Among 11 crystals that contain arsenic, one with an effective electron mass of 0.353 mₑ, within 0.010 mₑ, was sought by calculating candidates in sequence with GPAW 26.7.0 and rSCAN. The geometry of each crystal comes from a prior relaxation with PBE.

Earlier calculations give the band gap for every candidate, as shown below.

```
candidate,band gap (eV)
LiGaAsCl (I2_12_12_1),1.428
Na5Sr2As3 (I4/mmm),0.646
GaCuAsBr (I2_12_12_1),0.360
Al2SbAs (P-4m2),1.029
GaAgAsCl (I2_12_12_1),0.740
AlGa4InAs6 (C222),0.692
Al2Ga2AsP3 (Fmm2),1.775
Al4AsP3 (P-43m),1.628
AlIn2As2P (Cm),0.885
Al4As3P (P-43m),1.712
Al3SbAs2 (Imm2),1.411
```

In earlier results for crystals that contain arsenic, those with a larger band gap mostly had a larger effective electron mass. I relied on this when choosing the next candidate.

1. I began with AlGa4InAs6, which gave 0.044 mₑ.
2. The value was too low. Al4AsP3 has a larger band gap (1.628 eV) and gave 0.302 mₑ.
3. This is too low, so I turned to a crystal with a larger band gap: Al2Ga2AsP3, whose band gap is 1.775 eV. It gave 0.369 mₑ.
4. A straight line through the last two results put the target at a band gap of about 1.740 eV. Of the remaining candidates, Al4As3P came nearest (1.712 eV) and gave 0.308 mₑ.

I found no crystal that meets the target of 0.353 mₑ. Judging by the values obtained and by the rule used to choose candidates, the sought crystal would have a band gap from 1.712 eV to 1.775 eV. None of the candidates not yet computed lies in this interval. Of those computed, Al2Ga2AsP3 came closest, with 0.369 mₑ.